The question is at which share of Se replaced by S the mean nearest-neighbour distance of BeSe (zinc blende) reaches 2.1765 Å, within 0.0070 Å, and optB88-vdW calculations in SIESTA are used to find it. The calculations can only be done at 0, 25, 50, 75 and 100 %, not at values in between.

Starting at 0 %, the calculation yields 2.2421 Å. The first run used the setting at the very end of the range, and its result was too high, so the search continued with the settings on the only side left, beginning with 50 %. It gave 2.1532 Å.

The target is bracketed by the runs at 0 % and 50 %. Trying 25 %, which lies between the two, gives 2.1806 Å. That is within the tolerance of the target, so the search stops here. For exactly 2.1765 Å, the interpolation between runs points to roughly 28.7 %.